## Search over share of S replaced by Te for a target volume per atom of PbS (rock salt)

It is to be determined at which share of S replaced by Te the volume per atom of PbS (rock salt) is 35.54 Å³, with a tolerance of 0.40 Å³. MACE-MPA-0 calculations in MACE are used for this. Only the settings 0, 25, 50, 75 and 100 % are available for the runs.

A first run was made at 50 %, giving 31.76 Å³. The result is too low. Since one run does not show which way to go, a second run was made at 75 %, giving 33.72 Å³. A linear estimate from the last two runs places the target near 98 %. The closest available setting is 100 %, where 35.37 Å³ was obtained. As the target is reached within the tolerance, the search is stopped. Three runs were made in all.